Which biaxial strain in the (0001) plane brings the minimum direct gap of B5As2P3 (R3m) to 2.58 eV, within 0.01 eV? Calculations with LDA in VASP can answer this. The geometries used here come from an earlier relaxation with r2SCAN. Please keep in mind that only 0, +1, +2 and +3 % can be computed. Intermediate settings are not accessible.

At +2 %, the calculation gives 2.55 eV. That is too low, and a single run does not show which way to go, so the next run was at +3 %. It gave 2.32 eV. This took the value further from the target. A run on the other side, at 0 %, gave 2.60 eV. The target lies between the results at 0 % and +2 %, so the next run was at +1 %, between the two. It gave 2.58 eV. With the result inside the tolerance, the search stops at this point.